The goal is a volume per atom of 12.34 Å³ for VF2 (rutile), with a tolerance of 0.01 Å³, and the setting we vary is the biaxial strain in the (001) plane. Each run is a PBEsol calculation in GPAW 26.7.0. Runs exist for -0.5, 0, +0.5 and +1 %. Those are the only settings we can pick from.

Our first setting is 0 %, and it gives 12.23 Å³. The value so far is too low. We know that stretching a crystal usually gives it more volume, so the next setting should lie on the side that corrects this. That points to +1 %, which gives 12.36 Å³. Somewhere between 0 % and +1 % the target must be reached, so we try +0.5 % next and get 12.30 Å³. Here we run out of settings. The target, 12.34 Å³, falls between the results for +0.5 % and +1 %, which sit next to each other in the list, yet both miss the tolerance. The nearest is +1 % with 12.36 Å³, and a linear estimate between them puts the target at roughly +0.83 %.